Which of 9 crystals of two elements has a density of 6.50 g/cm³, to within 0.10 g/cm³? The density is obtained candidate by candidate from PBEsol calculations in the unnamed plane-wave code.

The mean atomic mass of each candidate is already known and is listed below.

| candidate | mean atomic mass (u) |
|---|---|
| CdSe (P6_3/mmc) | 95.69 |
| Hf3N4 (R-3m) | 84.50 |
| Ni2Si (P6_3/mmc) | 48.49 |
| TiO2 (anatase) | 26.62 |
| PbSe (rock salt) | 143.09 |
| LaF2 (P1) | 58.97 |
| SnO2 (R-3m) | 50.24 |
| InSe (rock salt) | 96.90 |
| NbSb2 (C2/m) | 112.14 |

In earlier work on crystals of two elements, crystals with a higher mean atomic mass were mostly found to have a higher density. The search uses this tendency to select candidates. The first candidate is CdSe, with a density of 5.94 g/cm³. This is too low, so a crystal with a higher mean atomic mass is taken next: InSe, whose mean atomic mass is 96.90 u. It gives 6.57 g/cm³. This crystal thus meets the target of 6.50 g/cm³ within the tolerance and ends the search after two runs.